**Solution sheet: effective electron mass of crystals that contain tin**

Task: among 10 crystals that contain tin, find one with an effective electron mass of 0.386 mₑ, within 0.020 mₑ. Each candidate is calculated in turn with PBEsol in FLEUR. The structures come from an earlier relaxation with rev-vdW-DF2. The table below gives the band gap for each candidate. The values come from earlier calculations.

<table>
<tr><th>candidate</th><th>structure</th><th>band gap (eV)</th></tr>
<tr><td>Sn2PF</td><td>Pmn2_1</td><td>0.442</td></tr>
<tr><td>SrSnO2</td><td>P4mm</td><td>1.056</td></tr>
<tr><td>BaSnCl4</td><td>R-3m</td><td>3.600</td></tr>
<tr><td>Ge2Sn2TeSe2S</td><td>Pm</td><td>0.411</td></tr>
<tr><td>BaSnO2</td><td>P4mm</td><td>0.814</td></tr>
<tr><td>Ge2Sn2TeS3</td><td>Pm</td><td>0.344</td></tr>
<tr><td>SnPbCl4</td><td>C2/m</td><td>2.386</td></tr>
<tr><td>Ge2Sn2TeSe3</td><td>Pm</td><td>0.380</td></tr>
<tr><td>HfSnSeS3</td><td>P3m1</td><td>0.410</td></tr>
<tr><td>Ge2Sn2TeSeS2</td><td>Pm</td><td>0.388</td></tr>
</table>

For crystals that contain tin, those with a larger band gap mostly have a larger effective electron mass. This guides the choice.

1. First candidate: Ge2Sn2TeS3. Result: 0.354 mₑ.
2. Below the target. The next candidate, Sn2PF, has a larger band gap of 0.442 eV. It gives 0.208 mₑ.
3. Sn2PF went the wrong way, against the rule of thumb. The band gap alone does not decide the result. We continue. Since the value was below the target, the search moved to a larger band gap with SrSnO2, at 1.056 eV, which gave 0.380 mₑ.

This crystal fits. The search stops here.